Share of Ta replaced by Nb as a means of fixing the mean nearest-neighbour distance of Ta2O5 (Pbam)

Aim: to find the share of Ta replaced by Nb at which the mean nearest-neighbour distance of Ta2O5 (Pbam) reaches 1.8591 Å, within 0.0007 Å. Method: r2SCAN calculations in VASP 6.6.1. The available settings are limited to 0, 25, 50, 75 and 100 %, and each run uses one of these.

Run 1, at 100 %, gives 1.8477 Å.

Since the result at the extreme setting was already too low, the search continues on the one remaining side with 75 %, which gives 1.8513 Å.

Drawing a straight line through the two latest results puts the target near 21 %, so the next run is at 25 %. It gives 1.8587 Å.

The result agrees with the target of 1.8591 Å to within the tolerance, so the search is complete after three runs.